**How I found the biaxial strain in the (010) plane for a chosen volume per atom in CoNiSiGe (P2_1)**

Here the goal is a volume per atom of 11.41 Å³ for CoNiSiGe (P2_1), to within 0.03 Å³, by adjusting the biaxial strain in the (010) plane. I did the calculations with PBEsol in GPAW. My runs are limited to -3, -1.5, 0, +1.5 and +3 %, with nothing in between.

At +1.5 % the first calculation gives 11.75 Å³.

So far the value is too high. We know that stretching a crystal usually gives it more volume, so the next setting I tried was 0 %. It gave 11.57 Å³.

A linear estimate from the last two runs gives roughly −1.3 %, so the next run was at −1.5 %, the closest I can do, with 11.41 Å³.

−1.5 % meets the target with 11.41 Å³, so I stopped there after three runs.